## Tuning the band gap of BaO2 (I4/mmm) by biaxial strain in the (110) plane

The aim is to find the biaxial strain in the (110) plane that gives BaO2 (I4/mmm) a band gap of 2.254 eV, to within 0.006 eV. Runs with vdW-DF-cx in SIESTA 5.4.2 settle the question. Runs are available only at the following settings: -2, -1, 0, +1 and +2 %.

The search starts at 0 %, which gives 2.324 eV. Since the result lies above the target and one run says nothing about the trend, a second run is made at +1 %. It yields 2.346 eV. A straight line through the last two runs reaches the target at about -3.2 %. The nearest available setting is -2 %, which gives 2.250 eV. That is within the tolerance, so the search ends here.